Which of 11 crystals that contain phosphorus has a formation energy of -0.4289 eV/atom, within 0.0300 eV/atom? We calculate the formation energy one candidate at a time with r2SCAN+D3(BJ)-ATM in the unnamed plane-wave code. For each candidate, the table gives the volume per atom known from earlier calculations.

| candidate | volume per atom (Å³) |
|---|---|
| TiPBr (P3m1) | 22.09 |
| CaCdSn2P4 (I-4) | 26.91 |
| GaBPN (P3m1) | 11.70 |
| Al6As5P (P31m) | 22.24 |
| Ga2CuPSeS (C222_1) | 19.96 |
| SrCdSn2P4 (I-4) | 27.46 |
| Mg2VGaP4 (I-4) | 21.78 |
| Al2InSbP2 (P3m1) | 24.74 |
| MgCdSn2P4 (I-4) | 24.96 |
| Nb2AsP (Imm2) | 16.60 |
| In2SbP (P-4m2) | 29.86 |

Earlier results on crystals that contain phosphorus guide the search. In that group, crystals whose volume per atom is larger mostly have a higher formation energy.

1. First we compute In2SbP and find a formation energy of -0.2341 eV/atom.
2. Since the value is too high, we choose CaCdSn2P4, with a smaller volume per atom of 26.91 Å³, and obtain -0.3454 eV/atom.
3. Fitting a straight line to the last two results places the target at a volume per atom of about 24.70 Å³. Al2InSbP2, at 24.74 Å³, is the closest of those left, and its result is -0.4138 eV/atom.

The result satisfies the target -0.4289 eV/atom, so the search ends here. It takes three runs.